## Identification of a crystal with the required mean nearest-neighbour distance among crystals of three elements

Sought is the crystal among 16 crystals of three elements with a mean nearest-neighbour distance of 1.5206 Å, within 0.0600 Å. The mean nearest-neighbour distance is calculated one candidate at a time with rVV10 in VASP 6.6.1.

Known values of the mean atomic mass for all candidates are as follows.

| candidate | mean atomic mass (u) |
|---|---|
| VMoCl6 (P-31m) | 44.9 |
| TiSeS (P3m1) | 53.0 |
| AlB2N3 (P-6m2) | 15.1 |
| ZnH6C2 (P2_1/c) | 10.6 |
| Sn2Te3Se (P3m1) | 116.5 |
| Mn2PCl (P3m1) | 44.1 |
| W3MoTe8 (P-6m2) | 139.0 |
| Re4Te5S3 (P3m1) | 123.3 |
| MoAsF (R3m) | 63.3 |
| ZrSn3Te8 (P-3m1) | 122.3 |
| V3MoSe8 (P-6m2) | 73.4 |
| B4AsN3 (Amm2) | 20.0 |
| PtMoTe4 (P-6m2) | 133.6 |
| SnSbCl (P3m1) | 92.0 |
| GeSnO2 (Cmc2_1) | 55.8 |
| BiTeS2 (C2) | 100.2 |

In choosing among the candidates, use is made of the observation that, for crystals of three elements, a higher mean atomic mass mostly goes with a larger mean nearest-neighbour distance.

A mean nearest-neighbour distance of 2.5958 Å is obtained for Re4Te5S3, the first candidate.

This is too high, so a crystal with a lower mean atomic mass is taken next: Mn2PCl, with 44.1 u. It gives 2.3496 Å.

Since the value is too high, ZnH6C2 is calculated next for its lower mean atomic mass of 10.6 u. The result is 1.1945 Å.

A straight line through the last two results puts the target at a mean atomic mass of about 20.1 u. B4AsN3 comes nearest among those left (20.0 u) and gives 1.5584 Å.

This matches 1.5206 Å within the tolerance, so the search is concluded with this crystal.